Crystals that contain gold screened by Young's modulus

The question was which of 10 crystals that contain gold had a Young's modulus of 123.31 GPa, within 2.00 GPa. It was answered by EAM calculations in LAMMPS, one candidate after another. The mean nearest-neighbour distance of each candidate was known from earlier calculations and is listed below.

| candidate | structure | mean nearest-neighbour distance (Å) |
|---|---|---|
| Au7Pt | Fm-3m | 2.8705 |
| Ag3Au2Pt | C2 | 2.8175 |
| AgAuPt2 | P2/m | 2.7836 |
| Ni3Au2Pd2Pt | Fmm2 | 2.6695 |
| Au3Pb | Cu3Au type | 3.0502 |
| Cu3Au5 | I4/mmm | 2.7449 |
| Au3Pt3WMo | I4mm | 2.8026 |
| AgAu2Pt3 | C2 | 2.7874 |
| Fe3CoAuPd | Amm2 | 2.5952 |
| FeAu7 | Fm-3m | 2.8408 |

Earlier results for crystals that contain gold showed that those with a larger mean nearest-neighbour distance mostly had a lower Young's modulus. This guided the choice of candidates. The first candidate was Au3Pb, with a Young's modulus of 51.00 GPa. This was too low, so a crystal with a smaller mean nearest-neighbour distance came next: Cu3Au5, with a mean nearest-neighbour distance of 2.7449 Å. It gave 123.25 GPa. With this, the crystal matching 123.31 GPa had been found, after two runs.